### Finding the pressure that gives GaAs (NiAs type) the wanted lattice parameter c

At what pressure does the lattice parameter c of GaAs (NiAs type) come to 6.412 Å, within 0.002 Å? This is settled by calculations with SevenNet 0.13.0 using SevenNet-l3i5. In practice this question can only be addressed at 0, 4, 8 and 12 GPa, since these are the only settings at which runs are possible.

The opening run is made at 0 GPa and returns 6.425 Å. The result so far was too high, and since pressure usually shortens the lattice parameters, the next run used 4 GPa, which gave 6.421 Å. A straight line through the last two runs reaches the target at about 13.0 GPa, and the nearest available setting, 12 GPa, gives 6.408 Å. Linear estimation from the two most recent results places the target near 9.5 GPa. The closest setting on offer is 8 GPa, where the result is 6.417 Å. The search ended without a suitable setting. The target of 6.412 Å lies between the results for 8 GPa and 12 GPa, which are neighbours among the available settings, but neither falls within the tolerance. The closer of the two is 12 GPa, with 6.408 Å, and a straight line between the two results reaches the target at about 10.2 GPa.